# Selection among crystals of four elements by minimum direct gap

Objective: identify which of 9 crystals of four elements has a minimum direct gap of 3.85 eV, within 0.09 eV. The minimum direct gap is calculated with PW91 in SIESTA 5.4.2, one candidate at a time. Structural relaxation was done separately, with PBE, prior to these calculations. The candidates and their known mean atomic mass values are as follows.

| candidate | structure | mean atomic mass (u) |
|---|---|---|
| Al3GaIn4N8 | Cm | 45 |
| BaSc2Si2O8 | P-3c1 | 32 |
| ZrHf2TiO8 | P-4m2 | 52 |
| LaCuSO | P4/nmm | 63 |
| SrZrAl2O6 | R32 | 33 |
| CsLuTeSe | Pmm2 | 129 |
| YScInN3 | Imm2 | 48 |
| HfTi2SiO8 | C2/m | 36 |
| SrLa2SnO6 | R32 | 58 |

Within crystals of four elements, earlier results link a higher mean atomic mass to a smaller minimum direct gap in most cases. The selection relies on this.

Candidate 1: YScInN3. Result: 1.51 eV. The last value is too low. Moving to a lower mean atomic mass, the next candidate is BaSc2Si2O8, with 32 u. It gives 4.70 eV. From a straight line through the two latest results, the target corresponds to a mean atomic mass of about 36 u. The next candidate is HfTi2SiO8, at 36 u, with a result of 1.78 eV. Since the value falls short of the target, SrZrAl2O6 is chosen next for its lower mean atomic mass of 33 u. Result: 3.51 eV. Search closed without a match. The results so far and the search rule place the wanted crystal at a mean atomic mass between 32 u and 33 u. None of the untried candidates falls in that interval. Closest result: SrZrAl2O6, at 3.51 eV.